Among 11 crystals of space group Pm, the aim is to find one whose minimum direct gap equals 1.732 eV to within 0.060 eV. Candidates are calculated one after another with rev-vdW-DF2 in VASP. The mean nearest-neighbour distance of the candidates, as obtained in earlier calculations, is summarised in the following table.

<table>
<tr><th>candidate</th><th>mean nearest-neighbour distance (Å)</th></tr>
<tr><td>HfSeS</td><td>2.58</td></tr>
<tr><td>CdSnO2</td><td>2.14</td></tr>
<tr><td>Mg2ZnGe3O6</td><td>1.94</td></tr>
<tr><td>WSiBi2O8</td><td>1.80</td></tr>
<tr><td>GaIn3Se4</td><td>2.60</td></tr>
<tr><td>W3MoSe3S5</td><td>2.44</td></tr>
<tr><td>Ge2BiSb3Te8</td><td>2.98</td></tr>
<tr><td>MoTeS</td><td>2.52</td></tr>
<tr><td>Zn5Sn3TeSe7</td><td>2.51</td></tr>
<tr><td>Ga3SbTe4Se2</td><td>2.65</td></tr>
<tr><td>Ge3SnSe2S2</td><td>2.51</td></tr>
</table>

For crystals of space group Pm, earlier results indicate that the mean nearest-neighbour distance and the minimum direct gap mostly move in opposite directions: a larger mean nearest-neighbour distance tends to accompany a smaller value of minimum direct gap. The choice of candidates follows this. Starting with WSiBi2O8, the minimum direct gap is found to be 1.897 eV. Because the result is too high, Mg2ZnGe3O6 is calculated next. Its mean nearest-neighbour distance of 1.94 Å is larger, and it yields 1.721 eV. This crystal fulfils the condition, which concludes the search.